### Matching a target lattice parameter a within a set of crystals of space group P31m

We want to find, among 10 crystals of space group P31m, one with a lattice parameter a of 5.5222 Å (within 0.0500 Å). Each candidate is calculated in turn using r2SCAN+D3(BJ)-ATM in the unnamed plane-wave code.

As a guide, the mean atomic mass of all candidates is listed here.

\begin{tabular}{lr}
\hline
candidate & mean atomic mass (u) \\
\hline
Zr2TiZn3N6 & 42.54 \\
MgZn2Cd3O6 & 49.02 \\
AlIn5N6 & 57.09 \\
MgZn2Si3N6 & 26.95 \\
GaIn5N6 & 60.66 \\
Mg3Zn2CdSe3S3 & 54.10 \\
In5BN6 & 55.75 \\
Mg2Zn3CdO6 & 37.76 \\
Al5GaP6 & 32.54 \\
Al5InN6 & 27.81 \\
\hline
\end{tabular}

To choose the next candidate, it helps that for crystals of space group P31m a higher mean atomic mass has mostly gone with a larger lattice parameter a in earlier results.

The first candidate is Mg3Zn2CdSe3S3, with a lattice parameter a of 7.0293 Å.

Too high, so the next choice is MgZn2Si3N6, whose mean atomic mass is lower at 26.95 u. The result is 5.2668 Å.

From a straight line through the two most recent results, the target should sit at a mean atomic mass of about 30.88 u. The best match left is Al5GaP6 at 32.54 u, giving 6.6677 Å.

Fitting a straight line to the last two results suggests a mean atomic mass of about 27.97 u. Among the remaining candidates, Al5InN6 (27.81 u) is nearest, and it gives 5.4883 Å.

This crystal matches the target within tolerance, which ends the search.